The question addressed is which biaxial strain in the (111) plane brings the volume per atom of InP (zinc blende) to 27.06 Å³, within 0.06 Å³. Answers are obtained from PW91 calculations carried out in GPAW. Calculations are available only at the following settings: -1, 0, +1 and +2 %.

The initial setting is 0 %. This gives 26.29 Å³. So far the value is too low. It is known that stretching a crystal usually gives it more volume. The search therefore moves to +1 %, and the result is 26.68 Å³. A straight line through the last two results reaches the target at about +2.0 %. The nearest available setting, +2 %, gives 27.06 Å³. The target of 27.06 Å³ is thereby met within the tolerance, and the search stops here.